# Finding the pressure at which CdPbS2 (I4/mcm) reaches a chosen lattice parameter a

The task in this exercise is to find the pressure that brings the lattice parameter a of CdPbS2 (I4/mcm) to 7.251 Å, to within 0.010 Å, using PBE as implemented in the unnamed plane-wave code. Calculations are available only at the following settings: 0, 1.5, 3, 4.5 and 6 GPa.

A first calculation at 0 GPa returns 7.329 Å. Recall that pressure usually shortens the lattice parameters. The value so far being too high, the next run takes 3 GPa, and the result is 7.193 Å. A straight line through the last two runs reaches the target at about 1.7 GPa. The nearest available setting is 1.5 GPa, which gives 7.256 Å. The search ends at 1.5 GPa with 7.256 Å, after three runs.

All of the runs discussed in the steps above are summarised in the table that follows, in the order they were made.

| pressure (GPa) | a (Å) |
|---|---|
| 0 | 7.329 |
| 3 | 7.193 |
| 1.5 | 7.256 |